Selecting from crystals of space group P6_3/mmc that contain sulfur by volume per atom

Which of the 10 crystals of space group P6_3/mmc that contain sulfur reaches a volume per atom of 17.144 Å³, within 0.100 Å³? To answer this, LDA calculations in GPAW are run for one candidate at a time. For every candidate, the known mean atomic mass is given in the following table.

\begin{tabular}{lr}
\hline
candidate & mean atomic mass (u) \\
\hline
NbS2 & 52.34 \\
CuS & 47.80 \\
Cs2S & 99.29 \\
WS2 & 82.65 \\
LiNbS2 & 40.99 \\
TiS2 & 37.33 \\
NaAuS & 84.01 \\
NaNbS2 & 45.00 \\
RuS2 & 55.06 \\
KNbS2 & 49.03 \\
\hline
\end{tabular}

Earlier results for crystals of space group P6_3/mmc that contain sulfur show that those with a higher mean atomic mass mostly have a larger volume per atom, and this guides the choice.

1. The first candidate is Cs2S, with a volume per atom of 34.125 Å³.
2. This is too high, so a crystal with a lower mean atomic mass is next: LiNbS2, with 40.99 u. It gives 14.979 Å³.
3. Drawing a straight line through the two latest results gives a mean atomic mass of about 47.58 u. Among the remaining crystals, CuS (47.80 u) is nearest, with a result of 15.914 Å³.
4. From a linear estimate through the last two results, the target lies near a mean atomic mass of 56.76 u. The closest remaining candidate is RuS2, at 55.06 u, which gives 16.543 Å³.
5. Too low. Next comes WS2, whose mean atomic mass is higher, at 82.65 u, and its result is 17.099 Å³.

Its value matches the target of 17.144 Å³ within the tolerance, so the search ends here.